**Exercise: tuning the density of AlGaPN (P3m1) through the biaxial strain in the (0001) plane**

We want the biaxial strain in the (0001) plane at which AlGaPN (P3m1) has a density of 3.952 g/cm³. A deviation of up to 0.008 g/cm³ is acceptable. The calculations use PET-OMat-S+D3(BJ) in UPET. Only the settings -3, -2, -1 and 0 % are available for the calculations.

A first calculation at −3 % yields 4.108 g/cm³. Physics helps here: stretching a crystal usually lowers its density. The current value is too high. So we move to −2 %. Its result is 4.053 g/cm³. The linear estimate is −0.2 %. Of the available settings, 0 % is nearest. It yields 3.947 g/cm³. The tolerance is met. The search took three runs.